# Searching crystals that contain thallium for a chosen elastic constant C33

Among 13 crystals that contain thallium, we looked for one with an elastic constant C33 of 52.73 GPa, allowing 7.00 GPa, and evaluated the candidates one by one with MACE-MPA-0 in MACE 0.3.16. The volume per atom of every candidate is available from earlier calculations and is collected here.

| candidate | structure | volume per atom (Å³) |
|---|---|---|
| TlAgSe2 | P3m1 | 30.28 |
| Ti12TlCd2Sn | P-6m2 | 17.99 |
| MgTl2N2 | R-3m | 16.09 |
| RbYb2TlSe2S2 | R3m | 27.94 |
| Tl3BrCl2 | P-6m2 | 36.49 |
| KTlI2 | P4/mmm | 40.26 |
| TlCuTe2 | P-4m2 | 32.50 |
| LiTlSnP2 | P-4m2 | 28.18 |
| Tl3I2Br | P-6m2 | 43.42 |
| Li2TlCuO2 | I4mm | 12.81 |
| YTlGe2N4 | I-4 | 14.68 |
| Ti12Zn2TlSn | P-6m2 | 17.27 |
| TlCuO2 | P-4m2 | 14.73 |

The choice is guided by earlier results for crystals that contain thallium, in which a larger volume per atom mostly came with a lower elastic constant C33.

The first candidate is Ti12TlCd2Sn, whose elastic constant C33 comes out as 195.76 GPa.

The value is above the target, and the next candidate therefore has a larger volume per atom. For KTlI2, with 40.26 Å³, the result is 28.85 GPa.

A linear estimate from the last two results points to a volume per atom of about 37.07 Å³. Among those left, Tl3BrCl2 (36.49 Å³) is closest, with a result of 34.24 GPa.

Since the result is too low, we chose TlCuTe2, whose volume per atom is smaller at 32.50 Å³, and obtained 48.64 GPa.

The result falls within the tolerance, so this is the crystal the search was looking for.